### Selecting from crystals of space group Pmn2_1 that contain oxygen by band gap

The band gap should be 1.94 eV, within 0.10 eV. Candidates: 10 crystals of space group Pmn2_1 that contain oxygen, calculated in turn with PBEsol in ABINIT. The candidates and their mean nearest-neighbour distances, as found in earlier calculations, are as follows.

| candidate | mean nearest-neighbour distance (Å) |
|---|---|
| Li3SbO4 | 1.92 |
| CdSeO4 | 1.75 |
| SnSiO4 | 1.86 |
| Li3PO4 | 1.69 |
| RbNaLi2O2 | 2.10 |
| CdSO4 | 1.61 |
| GaHO2 | 1.38 |
| SiGeO4 | 1.81 |
| Li3AsO4 | 1.79 |
| Li3BiO4 | 1.96 |

In earlier results for crystals of space group Pmn2_1 that contain oxygen, mean nearest-neighbour distance and band gap mostly move in opposite directions: a larger mean nearest-neighbour distance goes with a smaller band gap. The next candidate is chosen on that basis. The first candidate is Li3BiO4. Its band gap comes out as 1.36 eV. To bring the value up, SnSiO4 is chosen for its smaller mean nearest-neighbour distance (1.86 Å). Result: 1.96 eV. The result is close enough to 1.94 eV, and the search ends with this crystal.